There are 12 crystals that contain nitrogen to choose from. The aim is a minimum direct gap of 1.052 eV, within 0.100 eV. Candidates are calculated one after the other with LDA in SIESTA. The geometries come from an earlier relaxation with r2SCAN, a separate method.

For every candidate, the mean atomic mass is known beforehand. The following table gives it.

| candidate | structure | mean atomic mass (u) |
|---|---|---|
| Al4GaP4N | Imm2 | 32 |
| Hf3Ge3N8 | P-6 | 62 |
| Ge2SiN4 | R3m | 33 |
| Sc3AlGa2N6 | Cm | 32 |
| BN | zinc blende | 12 |
| Y2Sc3Al3N8 | Cm | 32 |
| B6PN5 | Cm | 14 |
| Sc3In2N5 | Immm | 43 |
| Sc3GaIn4N8 | P3m1 | 48 |
| GaAl3N4 | R3m | 26 |
| ZnSiN2 | Pna2_1 | 30 |
| YSc2InN4 | C2/m | 44 |

We use a rule from earlier results for crystals that contain nitrogen. In these crystals, the minimum direct gap mostly falls as the mean atomic mass rises. So a higher mean atomic mass points to a smaller minimum direct gap.

1. First, Ge2SiN4 is calculated. Its minimum direct gap is 1.802 eV.
2. The result is too high. The search moves to a higher mean atomic mass. The next candidate is Sc3In2N5, at 43 u. It yields 0.965 eV.

This is within the tolerance of the target. This crystal is the one we were looking for.